# Finding the biaxial strain in its plane at which ScBiSb2Te6 (single layer) reaches a target mean nearest-neighbour distance

Calculations with PBEsol in the unnamed plane-wave code determine at which biaxial strain in its plane the mean nearest-neighbour distance of ScBiSb2Te6 (single layer) reaches 2.949 Å within 0.001 Å. Computations were restricted to 0, +0.5, +1 and +1.5 %.

Starting at 0 %, the result is 2.940 Å.

The current value is too low, and stretching a crystal usually moves its atoms apart. Accordingly, +0.5 % is tried next and yields 2.943 Å.

From a straight line through the last two results, the target lies at about +1.50 %. We run at +1.5 %, the nearest setting available, and obtain 2.949 Å.

The result matches the target of 2.949 Å within tolerance, and no further runs are needed.